Calculations with PBEsol in GPAW 26.7.0 are used to locate the biaxial strain in the (001) plane at which the mean nearest-neighbour distance of Nb5Si3 (I4/mcm) equals 2.582 Å to within 0.002 Å. Runs are available only at 0, +1, +2 and +3 %.

Run 1 at 0 %: 2.553 Å. The result so far is too low. Since stretching a crystal usually moves its atoms apart, the next run uses +1 %, which gives 2.567 Å. A straight line through the last two runs reaches the target at about +2.1 %. The nearest available setting, +2 %, gives 2.581 Å. The value falls inside the tolerance, and the search ends here.